Reaching a wanted in-plane stress in Re2MoSe4 (P1) by adjusting the biaxial strain in the (001) plane

Our aim is to find the biaxial strain in the (001) plane at which Re2MoSe4 (P1) has an in-plane stress of 2.08 GPa, within 0.20 GPa. To this end we carry out a series of r2SCAN calculations in VASP 6.6.1. The calculations, however, can be carried out only at -1.6, -0.8, +0.8 and +1.6 %, so any answer has to come from among these settings.

We begin at +0.8 %, where the calculation yields 1.09 GPa. To correct a value that is too low, we use the fact that more stretching needs more tensile stress. It points to +1.6 % as the next setting, for which we find 2.04 GPa. The result therefore lies close enough to the target of 2.08 GPa, and we stop after two runs.